We are looking for an ionisation energy of 5.25 eV, within 0.04 eV, among 12 films that contain arsenic. The ionisation energy is calculated for one crystal at a time, with PBE in CP2K 2026.2. A relaxation with PBEsol provided the crystal structures for these calculations.

For each candidate, the band gap is known from earlier calculations and is shown in the table.

| candidate | crystal structure | film | band gap (eV) |
|---|---|---|---|
| GaIn4SbAs4(11-20) | R3m | 4.3 Å | 1.42 |
| RbYCdAs2(010) | Cmc2_1 | 22.5 Å | 0.39 |
| Ga5Sb2As2P(11-20) | R3m | 6.2 Å | 0.16 |
| Al2GaAsP2(010) | Imm2 | 17.6 Å | 0.96 |
| GaIn3As2P2(010) | Cm | 4.2 Å | 1.69 |
| InAs(110) | – | 11 Å, As at the surface | 0.67 |
| Al6SbAs3P2(10-10) | P31m | 6.0 Å | 0.87 |
| In3As2N(11-20) | P3m1 | 4.0 Å | 1.47 |
| GaAlAs2(11-20) | R3m | 8.0 Å | 1.06 |
| Al5Sb4As(11-20) | R3m | 4.3 Å | 1.51 |
| In5Sb2As3(110) | – | 11 Å, Sb at the surface | 0.43 |
| Al2InAsP2(100) | Imm2 | 8.0 Å | 1.34 |

To choose the next candidate, we use a trend from earlier results for films that contain arsenic: where the band gap is larger, the ionisation energy is mostly higher too.

As a first try we take GaIn3As2P2(010). The calculated ionisation energy is 5.35 eV.

That's above the target. Next is In3As2N(11-20), whose band gap is smaller at 1.47 eV, and it gives 5.25 eV.

This crystal meets the target, and we have found it after two runs.